**Selecting from crystals of space group F-43m by Fermi velocity**

Among 10 crystals of space group F-43m, one with a Fermi velocity of 5.0 ×10⁵ m/s, within 0.5 ×10⁵ m/s, is sought. Candidates are calculated one at a time with revPBE in FLEUR. These calculations use structures previously relaxed with PBEsol.

Each candidate comes with a known mean atomic mass, listed below.

| candidate | mean atomic mass (u) |
|---|---|
| AgAu2Sn | 155.13 |
| MnAlFeCo | 49.17 |
| MnAlFePt | 83.21 |
| MgGaAgPt | 99.24 |
| GaAgAu2 | 142.88 |
| InAgAu2 | 154.16 |
| AgAu2Pt | 174.22 |
| MnAlFeAu | 83.68 |
| LuYMgOs | 119.60 |
| InCu2Ag | 87.45 |

In earlier results for crystals of space group F-43m, mean atomic mass and Fermi velocity mostly rise together, a higher mean atomic mass coming with a higher Fermi velocity. The next candidate is chosen accordingly.

The first candidate is InAgAu2, with a Fermi velocity of 13.4 ×10⁵ m/s. This is more than the target, which points toward a lower mean atomic mass. MnAlFePt, with 83.21 u, gives 1.5 ×10⁵ m/s. A linear estimate from the last two results points to a mean atomic mass of about 104.08 u. The nearest remaining candidate is MgGaAgPt, at 99.24 u, which gives 10.5 ×10⁵ m/s. A straight line through the last two results puts the target at a mean atomic mass of about 89.44 u. Of the crystals left, InCu2Ag comes nearest (87.45 u), and it gives 12.9 ×10⁵ m/s. Against the rule of thumb, InCu2Ag moved the result away from the target. The mean atomic mass alone does not decide, and the search continues. Since the result exceeds the target, the next candidate has a lower mean atomic mass. We take MnAlFeAu (83.68 u) and find 4.9 ×10⁵ m/s. The search therefore ends here with the crystal sought.